# Which of the films with (11-20) faces reaches the wanted electron affinity

We searched 8 films with (11-20) faces for one with an electron affinity of 3.75 eV, to within 0.05 eV. Candidates were calculated one after the other with PBEsol in GPAW 26.7.0. We did not relax the structures again. They had already been relaxed with PBE. Below, the candidates are listed together with their band gap from earlier calculations.

| candidate | crystal structure | film | band gap (eV) |
|---|---|---|---|
| Ga3Sb2As(11-20) | P3m1 | 4.3 Å | 1.157 |
| CaBe2CS(11-20) | P3m1 | 3.4 Å | 1.180 |
| Bi2SbAs(11-20) | – | 9 Å, As at the surface | 0.226 |
| GeTe(11-20) | R3m | 8.4 Å | 0.752 |
| Mg3TeSeS(11-20) | P3m1 | 8.6 Å | 2.227 |
| AlGaSbP(11-20) | R3m | 4.1 Å | 1.637 |
| BiSb(11-20) | – | 9 Å, Sb at the surface | 0.191 |
| Si2GeSn(11-20) | R3m | 4.1 Å, H-capped | 1.997 |

Earlier results for films with (11-20) faces show that those with a larger band gap mostly have a smaller electron affinity. We use this to guide the choice of candidates.

1. We started with Bi2SbAs(11-20), which gives 4.18 eV.
2. The value lies above the target. A crystal with a larger band gap is therefore next: GeTe(11-20), whose band gap is 0.752 eV. It gives 3.97 eV.
3. From the last two results, a straight line suggests a band gap of about 1.303 eV. The nearest candidate still available is CaBe2CS(11-20), with 1.180 eV, and its result is 1.73 eV.
4. This is too low, so the next candidate should have a smaller band gap. We chose Ga3Sb2As(11-20), with a band gap of 1.157 eV, which gives 3.72 eV.

This crystal therefore meets the requirement, and no further candidates need to be calculated.